A value of the biaxial strain in the (11-20) plane is looked for at which the density of Zn3CdHgS5 (R3m) lies within 0.006 g/cm³ of 5.396 g/cm³. The calculations are done in CP2K 2026.2 with LDA. Calculations can be run only at the following settings: -2.25, -1.5, -0.75 and 0 %.

The search is started at 0 %, where 5.320 g/cm³ is obtained.

So far the result is too low. It is known that stretching a crystal usually lowers its density. Accordingly, -1.5 % is tried next, and 5.397 g/cm³ is obtained. The required accuracy has been reached, and the search is finished with two runs.